## The lattice parameter c of TaNbW2O8 (Cmm2) as a function of the share of O replaced by S

Calculations with PBEsol in VASP 6.6.1 are used to find a share of O replaced by S for TaNbW2O8 (Cmm2). At that setting, the lattice parameter c should equal 6.3054 Å within 0.0500 Å. Calculations are available only at the following settings: 0, 25, 62.5, 87.5 and 100 %.

The first run, at 87.5 %, gives 6.5627 Å. The result lies too high. A single run cannot tell us the direction. A second run at 62.5 % gives 6.3209 Å. This lies within the tolerance of the target, so the search ends.